Among 9 crystals that contain sulfur, one with a band gap of 2.10 eV within 0.08 eV is sought. Candidates are calculated one after another using PBEsol in GPAW 26.7.0.

Values of formation energy for the candidates, obtained in earlier calculations, are collected in the table below.

```
candidate	structure	formation energy (eV/atom)
Ag2BiS3	P2_1/c	-0.157
Mg2Zn2SeS3	Amm2	-1.056
ZrZn2Cu4GeS8	Amm2	-0.648
InAgS2	I-42d	-0.442
CuSbS2	P3m1	-0.061
LaYGa2S6	P4/mmm	-1.002
Cu2BiPS2	I4/mmm	0.019
Mg3Zn3Se2S4	R3	-1.061
SrBi2S6	P-31m	-0.318
```

In earlier work on crystals that contain sulfur, crystals with a higher formation energy were mostly found to have a smaller band gap. The search uses this tendency to select candidates.

For the first candidate, Ag2BiS3, the calculation gives 0.37 eV.

A result below the target calls for a crystal with a lower formation energy. The next candidate, LaYGa2S6 (-1.002 eV/atom), gives 0.00 eV.

The calculation for LaYGa2S6 contradicts the rule of thumb, moving the result away from the target. Other factors besides the formation energy play a role, and the search continues. Since the result is too low, Mg3Zn3Se2S4 is chosen next for its lower formation energy (-1.061 eV/atom). Its calculation yields 2.08 eV.

The calculation for Mg3Zn3Se2S4 gives 2.08 eV, which meets the target of 2.10 eV. The search required three runs.